### Finding the biaxial strain in its plane that gives Bi5SbTe9 (single layer) a chosen electron affinity

The question here is at which biaxial strain in its plane the electron affinity of Bi5SbTe9 (single layer) reaches 4.542 eV, to within 0.020 eV. We answer it with HSEsol calculations in VASP. Structures were not relaxed in these runs but taken from a prior relaxation with PBEsol. Only the settings -1, -0.5, 0, +0.5 and +1 % are available for runs.

At -0.5 %, the first value obtained is 4.305 eV.
This is below the target. With only one point, the direction is not yet clear, so we try +0.5 % next, which gives 4.472 eV.
A linear estimate from the last two runs gives about +0.92 %. The nearest setting we can use is +1 %, and it yields 4.554 eV.
That is close enough to the target of 4.542 eV, and the search stops after three runs.